**The mean nearest-neighbour distance of AlGa4P5 (Imm2) as a function of share of P replaced by N**

Goal: a mean nearest-neighbour distance of 2.3700 Å for AlGa4P5 (Imm2), within 0.0200 Å, by choice of share of P replaced by N. The runs are done with PBE in Quantum ESPRESSO. Only the settings 0, 20, 60, 80 and 100 % are available for runs.

The first run, at 60 %, gives 2.0454 Å. This is too low, and one run does not show which way to go. A second run at 20 % gives 2.2244 Å. The step helped but was too small. At 0 % the result is 2.3809 Å. This meets the target of 2.3700 Å within the tolerance, and the search stops. Between the runs, the value of 2.3700 Å itself is reached at roughly 1.4 %.